### Finding the pressure that gives TaNbSe5 (Cmcm) a wanted mean nearest-neighbour distance

We determine the pressure for which the mean nearest-neighbour distance of TaNbSe5 (Cmcm) equals 2.4213 Å within 0.0020 Å, and we do so by running PBE calculations in VASP. Our runs are limited to the settings 0, 1, 2 and 3 GPa.

The search starts at 0 GPa, where the result is 2.4509 Å. The current value is too high, and pressure usually brings the atoms closer together. The next setting is therefore 1 GPa. It returns 2.4353 Å. A linear estimate from the last two points puts the target at about 1.9 GPa. The closest setting available is 2 GPa, and it yields 2.4209 Å. The search stops here, with three runs in total, because this value matches 2.4213 Å closely enough.